This search went through 9 crystals of space group R3m to find one with a band gap of 4.63 eV, within 0.07 eV, with the band gap obtained for each candidate in turn from r2SCAN+rVV10 calculations in the unnamed code.

The table below gives the formation energy for each candidate, taken from calculations made earlier.

```
candidate  formation energy (eV/atom)
Y3GaInN5                       −1.225
Ti3Co7Mo3                      −0.047
SiPbTeC                         0.577
In4Se3S                        −0.669
Al4SbAsP2                      −0.518
Si7Sn3                          0.153
BN                             −1.410
HgZnTe2                        −0.322
Zn2AsBr                        −0.494
```

Previous results for crystals of space group R3m pointed to a smaller band gap in those with a higher formation energy, and this served as the guide for the search.

We started with In4Se3S, which gave 0.83 eV. The value fell short of the target, so the search turned to a crystal with a lower formation energy, BN at −1.410 eV/atom. The result was 4.61 eV. That result matched 4.63 eV within the tolerance, so the search stopped after two runs.